The aim was a uniaxial stress of 0.99 GPa for AlGa2InP4 (Pm), to within 0.20 GPa, by adjusting the strain along [001] under uniaxial stress. The calculations used GFN1-xTB in tblite. Runs are possible at -2, -1, +1 and +2 % and at no other settings.

At -2 %, the calculation gives -1.95 GPa. At this point the result is too low. It is known that more stretching needs more tensile stress, so the search moves to -1 %. This gives -0.96 GPa. Linearly, the target would be reached at about +1.0 %. The nearest setting available is +1 %, and it yields 0.96 GPa. This lies within the tolerance, so the search ends here.